The task is to find the biaxial strain in the (001) plane that gives InTe (rock salt) a density of 7.081 g/cm³ within 0.020 g/cm³. Each run is a PBEsol calculation in GPAW 26.7.0. We can run the calculations at -3.6, -2.4, -1.2 and 0 % and at no other setting.

At 0 %, the first calculation gives 6.955 g/cm³.

So far the value is too low. The next setting follows from the fact that stretching a crystal usually lowers its density, which points to −1.2 %. Its result is 7.070 g/cm³.

This is close enough to 7.081 g/cm³, and the search ends after two runs.